Objective: a mean nearest-neighbour distance of 2.775 Å ± 0.001 Å for In5Sb4P (R3m), reached by adjusting the strain along [0001] under uniaxial stress. Method: PBE, run in VASP. Only -2.25, -1.5, -0.75 and 0 % are available as settings for the runs.

Run 1 at 0 %: 2.781 Å. Status: the value is too high. It is known that stretching a crystal usually moves its atoms apart. Setting -1.5 % lies on the side this indicates, and its result is 2.774 Å. This agrees with the target within tolerance, which ends the search.